# Selecting from crystals that contain oxygen by mean nearest-neighbour distance

Among 13 crystals that contain oxygen, we want one with a mean nearest-neighbour distance of 2.25 Å, give or take 0.02 Å. The calculations use SevenNet-l3i5 in SevenNet 0.13.0 and treat one candidate per run.

The following table gives the known mean atomic mass of each candidate.

\begin{tabular}{lrr}
\hline
candidate & structure & mean atomic mass (u) \\
\hline
ScInCd3O6 & R3m & 54 \\
Li5SbO5 & C2/m & 21 \\
Sc3AlGa4O12 & R3 & 32 \\
Li2HClO & Pnma & 13 \\
TiO2 & P6\_3/mmc & 27 \\
TiO & NiAs type & 32 \\
ScAlO3 & C2/c & 24 \\
KAs4ClO6 & P6/mmm & 39 \\
Ba2HfNbO6 & P4/mmm & 64 \\
Ba4ZrHfPb2O12 & I4/mmm & 71 \\
LuNbO4 & P2\_1 & 55 \\
TaPb2AsO6 & Fm-3m & 77 \\
TiIrO3 & R3c & 58 \\
\hline
\end{tabular}

In earlier results for crystals that contain oxygen, the mean nearest-neighbour distance has mostly been larger where the mean atomic mass is higher, so the mean atomic mass serves as a guide for picking candidates.

The first candidate is Li2HClO, and its mean nearest-neighbour distance comes out as 1.66 Å.

The target lies above this result, so the search continues with Ba4ZrHfPb2O12, which has a higher mean atomic mass of 71 u. It yields 2.29 Å.

A straight line through the last two results puts the target at a mean atomic mass of about 67 u. Of the candidates left, Ba2HfNbO6 comes nearest (64 u), and it gives 2.26 Å.

Since this matches 2.25 Å within the tolerance, the search ends with this crystal.